Sought is the biaxial strain in the (001) plane at which LaAlO3 (cubic perovskite) has a strain normal to the plane of 1.3 % (within 0.1 %). Calculations with PBEsol+D3(BJ) in SIESTA are used for this. Only the settings -2, -1, +1 and +2 % can be used for the runs.

The first run is made at +2 %, and -1.2 % is obtained. Because a crystal that is stretched in a plane usually gets thinner across it, a value that is too low indicates on which side the next setting should lie. The setting +1 % was taken and yielded -0.6 %. About -2.2 % is obtained as a linear estimate from the last two runs. -2 % is the nearest setting available, and 1.4 % is found there. The target of 1.3 % is reached within the tolerance. No further settings were tried.